The task is to find, among 13 crystals of space group C2/m, a crystal whose band gap is 1.13 eV within 0.06 eV. We use r2SCAN+D3(BJ) in GPAW and calculate one candidate after the other. The following table gives the known mean atomic mass for each candidate.

| candidate | mean atomic mass (u) |
|---|---|
| NbSeSBr2 | 72.75 |
| Zr4HfPtS12 | 62.40 |
| Pt3SnS8 | 80.04 |
| Ge3As2P | 66.45 |
| BiSbTe3 | 142.71 |
| AlSe | 52.98 |
| SiCl3 | 33.61 |
| Se | 78.97 |
| MoSeS | 68.99 |
| As2Te3 | 106.53 |
| ZrHf4S10 | 75.05 |
| Sb2AsTeSe | 105.00 |
| HfTeS | 112.72 |

We pick candidates with one trend in mind. In earlier results for crystals of space group C2/m, a higher mean atomic mass mostly came with a smaller band gap. First we calculate BiSbTe3 and obtain 0.43 eV. We need a higher result, which points to a lower mean atomic mass. HfTeS, with 112.72 u, gives 0.00 eV. With HfTeS, the result moved the wrong way. The rule of thumb does not always hold, so other things besides the mean atomic mass matter. The search continues. Since we are below the target, we move to a lower mean atomic mass and try Pt3SnS8, with a mean atomic mass of 80.04 u. This gives 1.16 eV. That meets the target of 1.13 eV within the tolerance, so this is the crystal we wanted.